The aim here is to find the biaxial strain in the (001) plane at which MnIr (P4/mmm) has a density of 16.10 g/cm³ to within 0.02 g/cm³. We address this with PBEsol in the unnamed plane-wave code. Runs are available at 0, +0.5, +1 and +1.5 % and at no other settings.

Beginning at 0 %, we find 16.24 g/cm³. The value so far is too high. Since stretching a crystal usually lowers its density, the next run moved to +1 %, which gave 16.05 g/cm³.

Between 0 % and +1 % the result passes the target. A run at +0.5 %, within that range, gives 16.14 g/cm³. The target of 16.10 g/cm³ is bracketed by the results for +0.5 % and +1 %, adjacent settings, but both miss the tolerance. The best available choice is +0.5 %, giving 16.14 g/cm³. Drawing a straight line between the two results, the target would be reached at about +0.72 %.